Looking among crystals of space group Cmmm for one with a given density

Here the task is to pick, out of 9 crystals of space group Cmmm, one whose density is 5.93 g/cm³, within 0.20 g/cm³. Each candidate is run separately with SevenNet-0 in SevenNet.

For all candidates, the mean atomic mass is known beforehand:

```
candidate   mean atomic mass (u)
BaSr2Ti3O9                    40
NbSb2O7F                      42
WMo                          140
MgSn3                         95
ZrGeO4                        38
ZrSnO4                        46
ZrSiO4                        31
YSc2InN4                      44
Fe2Co3Pt                      81
```

Going by earlier results for crystals of space group Cmmm, those with a higher mean atomic mass mostly have a higher density. This guides which one to try.

For ZrGeO4, the first candidate, the calculation gives 5.48 g/cm³.

With the last result too low, NbSb2O7F follows (mean atomic mass 42 u, which is higher), and it gives 5.59 g/cm³.

The value falls short, so the choice falls on YSc2InN4, which has a higher mean atomic mass of 44 u. It gives 5.70 g/cm³.

Too low. Moving to a higher mean atomic mass, the next candidate is ZrSnO4 at 46 u, giving 5.84 g/cm³.

This crystal matches 5.93 g/cm³ within tolerance, which ends the search.